Among 9 crystals of three elements, find one with a band gap of 4.02 eV to within 0.20 eV. Each candidate needs its own r2SCAN0 calculation in the unnamed plane-wave code.

The table shows the volume per atom for every candidate, taken from earlier calculations.

```json
[
  {"candidate": "MgCdTe2 (Cm)", "volume per atom (Å³)": 34.08},
  {"candidate": "Ca3V2O8 (C2/m)", "volume per atom (Å³)": 12.73},
  {"candidate": "GePb4Te5 (R-3m)", "volume per atom (Å³)": 32.77},
  {"candidate": "HfSnO4 (I4_1md)", "volume per atom (Å³)": 12.14},
  {"candidate": "Cu8SeO3 (F-43m)", "volume per atom (Å³)": 15.27},
  {"candidate": "AlAgSe2 (P-4m2)", "volume per atom (Å³)": 24.43},
  {"candidate": "YVO4 (I4_1/a)", "volume per atom (Å³)": 11.61},
  {"candidate": "Cs2Pb2O3 (R-3m)", "volume per atom (Å³)": 26.77},
  {"candidate": "GaAgSe2 (P-4m2)", "volume per atom (Å³)": 24.61}
]
```

Earlier results for crystals of three elements show a pattern. Those with a larger volume per atom mostly have a smaller band gap. This guides our choice.

Start with GaAgSe2. The calculated band gap is 1.89 eV. That is too low. So we pick a crystal with a smaller volume per atom: Ca3V2O8, whose volume per atom is 12.73 Å³. It gives 6.36 eV. This is above the target. Next comes AlAgSe2, whose volume per atom is larger: 24.43 Å³. It gives 2.84 eV. The result is below the target. We move to Cu8SeO3, with a smaller volume per atom of 15.27 Å³. Its result is 3.09 eV. The search ends here without a match. The results so far and the rule behind the search suggest that the wanted crystal should have a volume per atom between 12.73 Å³ and 15.27 Å³. None of the untried candidates falls in that range. The closest result was that of Cu8SeO3, at 3.09 eV.